This search varies the pressure for Si7C (P3m1). The target lattice parameter a is 3.556 Å, within 0.004 Å. Each run is a calculation with PBEsol in Quantum ESPRESSO. Calculations can be done at 0, 1.5, 3 and 6 GPa and at no other setting.

The first run, at 0 GPa, gives 3.632 Å.

The value is too high. We know that pressure usually shortens the lattice parameters. So we move to 1.5 GPa. The result is 3.611 Å.

A straight line through the last two runs reaches the target at about 5.4 GPa. The nearest available setting is 6 GPa. It gives 3.556 Å.

The result is close enough to the target. No further run is needed.